Matching a required shear modulus within crystals of three elements

Target: shear modulus of 40.67 GPa (tolerance 4.00 GPa). Candidates: 12 crystals of three elements. Method: PET-OMat-S, UPET 0.3.1, one candidate per run.

Table: volume per atom per candidate, from earlier calculations.

```
candidate,volume per atom (Å³)
ScInNi2 (Heusler),15.41
Fe3NiO4 (Pm-3m),10.35
YMnAl (P4/nmm),20.45
CdSnS2 (R-3m),22.99
Y5P2N3 (R-3m),17.62
FeCoPd2 (Pmmm),13.56
TaAl2Ni (I-4m2),14.74
Mn2CoNi (Pmmm),10.62
Ti3InN4 (Pm-3m),10.51
LaAl2Co (Cmmm),20.33
Co3Au3Sn2 (P-6m2),16.41
MnFeSe2 (P-3m1),16.19
```

In earlier results for crystals of three elements, volume per atom and shear modulus mostly move in opposite directions: a larger volume per atom means a lower shear modulus. This informs which candidate is tried.

ScInNi2 is calculated first. Result: 47.94 GPa. This is too high, so a crystal with a larger volume per atom is next: Co3Au3Sn2, with 16.41 Å³. It gives 18.93 GPa. Linear estimate from the last two results: volume per atom ≈ 15.66 Å³. Nearest remaining candidate: MnFeSe2 (16.19 Å³), result 44.59 GPa. This is the crystal being searched for, and the search ends.